For Ga2TeSe (P-6m2), the strain along [1-100] under uniaxial stress is sought at which the uniaxial stress equals 0.573 GPa within 0.100 GPa. All runs use PBE+D3(BJ) in GPAW 26.7.0. Runs exist for -1.6, -0.8, +0.8 and +1.6 % only.

The search begins at −0.8 %, with a result of −0.595 GPa.

It is known that more stretching needs more tensile stress. With the current value too low, the next run uses +1.6 % and yields 1.140 GPa.

The last two runs, joined by a straight line, point to roughly +0.82 %. +0.8 % is the closest setting available and yields 0.580 GPa.

Here the result is close enough to 0.573 GPa to fall within the tolerance, which ends the search.